The mean nearest-neighbour distance of CdS (zinc blende) is to be brought to 2.5714 Å (tolerance 0.0008 Å) by varying the biaxial strain in the (001) plane. Each run uses PBE in the unnamed plane-wave code. The calculations can be done at 0, +1, +2 and +3 % and at no other settings.

The first calculation, at 0 %, yields 2.5663 Å. Value too low at this point. Because stretching a crystal usually moves its atoms apart, the correction points toward +2 %. Run at +2 %: 2.5766 Å. Straight-line estimate: +1.0 %. Next run at the nearest available setting, +1 %. Result 2.5714 Å. That meets the target 2.5714 Å within tolerance. Search stopped after three runs.